The band gap of B4PN3 (R-3m) as we varied the number of layers

What we set out to find was the number of layers that brought the band gap of B4PN3 (R-3m) to 2.77 eV within 0.03 eV, using LDA calculations in CP2K. Only the settings 1, 2, 3 and 5 layers are admissible for the calculations.

We opened with a run at 1 layer. It returned 3.11 eV.

That first run, at the outermost setting, gave a value that was too high. Nothing lay past it, so we went the other way to 2 layers, and the result was 2.77 eV. So we had hit the target within the tolerance and stopped.